## A wanted formation energy among crystals of space group I-42m

The search covers 10 crystals of space group I-42m and looks for a formation energy of -0.81 eV/atom ± 0.10 eV/atom. Each candidate gets its own PBEsol calculation in VASP.

Earlier calculations supply the volumes per atom listed here for all candidates.

| candidate | volume per atom (Å³) |
|---|---|
| Ba6SiSnO10 | 17.490 |
| CaLi2GeO4 | 10.776 |
| LiGa2AgS4 | 20.138 |
| CaTi2PbO6 | 11.594 |
| NaNbAg2Te4 | 33.028 |
| SrCaRu2O6 | 11.590 |
| In2CdSnP4 | 25.248 |
| LuYAl2O6 | 9.821 |
| MgZn3O4 | 11.842 |
| ZnTl2GeSe4 | 25.185 |

Among crystals of space group I-42m, earlier results show that a larger volume per atom mostly goes with a higher formation energy. This guides the choice.

The candidate MgZn3O4 goes first and gives -1.79 eV/atom.

The result falls short of the target. We move to a larger volume per atom and pick Ba6SiSnO10 (17.490 Å³), which gives -2.64 eV/atom.

Contrary to the guide, the result for Ba6SiSnO10 drifts from the target. The volume per atom is only part of the picture. Since the value is too low, we choose NaNbAg2Te4, whose volume per atom is larger at 33.028 Å³. Its result is -0.18 eV/atom.

The value is too high. Next comes In2CdSnP4, with a smaller volume per atom of 25.248 Å³, and it gives -0.14 eV/atom.

Against the rule of thumb, In2CdSnP4 lands further from the target. The volume per atom is clearly not the only factor. Since the value is too high, we choose LiGa2AgS4, whose volume per atom is smaller at 20.138 Å³. Its result is -0.77 eV/atom.

The value falls within the tolerance, which makes this the crystal the search looks for.